Computational screening of crystals of space group P2/m by lattice parameter b

One at a time, 8 crystals of space group P2/m are calculated with CHGNet 0.3.0+D3(BJ) in the chgnet package until one gives a lattice parameter b of 3.55 Å within 0.03 Å. Known values of mean atomic mass for all candidates are given in the following table.

| candidate | mean atomic mass (u) |
|---|---|
| ZrHfMo2O8 | 49 |
| TiGe3O8 | 33 |
| MgZnCl4 | 39 |
| Ge3SnO8 | 39 |
| HfGe3O8 | 44 |
| ZrSnS4 | 56 |
| SiGe3O8 | 31 |
| HfTiS4 | 59 |

The choice of candidates relies on a trend from earlier results for crystals of space group P2/m: a higher mean atomic mass mostly goes with a larger lattice parameter b.

The first candidate, TiGe3O8, gives a lattice parameter b of 2.91 Å. A higher mean atomic mass is needed, and ZrHfMo2O8 (49 u) is calculated next, returning 3.57 Å. With a result of 3.57 Å, ZrHfMo2O8 reaches the target of 3.55 Å in two runs.